The question here is at which strain along [11-20] under uniaxial stress the uniaxial stress of NaLi2H3 (P-3m1) reaches −1.0 GPa, within 0.2 GPa, and calculations with PBEsol in Quantum ESPRESSO 7.5 are used to answer it. The calculations, however, can be carried out only at the settings -2, -1, +1 and +2 %, and the answer must therefore be sought among these values.

At −2 %, the starting point, the result is −1.5 GPa. It is known that more stretching needs more tensile stress. With the current value too low, this fixes the side on which the search must continue, and the run with −1 % returned −0.7 GPa. The search therefore stops here. The target value −1.0 GPa lies between the results for the adjacent settings −2 % and −1 %, but both miss it by more than the tolerance allows. The better of the two is −1 %, with −0.7 GPa, while a straight line through both results meets the target at approximately −1.4 %.